Here we search for one setting. What share of S replaced by Se brings the formation energy of Mo4Te5S3 (Cm) to -0.396 eV/atom? We accept any result within 0.005 eV/atom. The runs use VASP with rev-vdW-DF2. Runs are possible at 0, 33.3, 66.7 and 100 %, and at no other setting.

Run one, at 0 %, gives -0.498 eV/atom. The first run sat at the edge of the available settings. Its result was too low, so every remaining candidate lies on one side. We try 33.3 % and get -0.468 eV/atom. The last step went the right way, but not far enough. So we go further, to 66.7 %. It gives -0.427 eV/atom. A linear estimate gives about 92 %. We pick 100 %, the closest available setting. The run gives -0.395 eV/atom. This is close enough to the target of -0.396 eV/atom. We stop here.